# Looking through crystals of space group I-4m2 for the right minimum direct gap

Which of the 8 crystals of space group I-4m2 has a minimum direct gap of 1.096 eV, give or take 0.050 eV? I checked one candidate at a time with LDA calculations in GPAW. The crystal structures were relaxed with PBEsol before these calculations. The mean atomic mass was already known for every candidate, as listed below.

```
candidate,mean atomic mass (u)
Mg3Te2Se,68
KLiMgTe2,65
Al2InAs2P,58
Zn3Te2Se,88
MgZn2SeS2,50
ZrTiSi2O8,27
AlIn2SbP2,73
MgScSe2I,71
```

To choose, I relied on what earlier results show for crystals of space group I-4m2: where the mean atomic mass is higher, the minimum direct gap is mostly smaller.

I started with Zn3Te2Se, which gave 0.908 eV. To bring the value up, I chose AlIn2SbP2, with a lower mean atomic mass of 73 u, and it gave 0.289 eV. With AlIn2SbP2, the value went the wrong way despite the rule of thumb. The mean atomic mass evidently isn't the whole story. With the result too low, MgZn2SeS2 came next because of its lower mean atomic mass (50 u). It gave 1.823 eV. Going by a straight line through the last two results, a mean atomic mass of about 61 u should hit the target. That made Al2InAs2P, with 58 u, the next choice, and it gave 1.097 eV. That matches the target of 1.096 eV, so the search among the crystals ended here after four runs.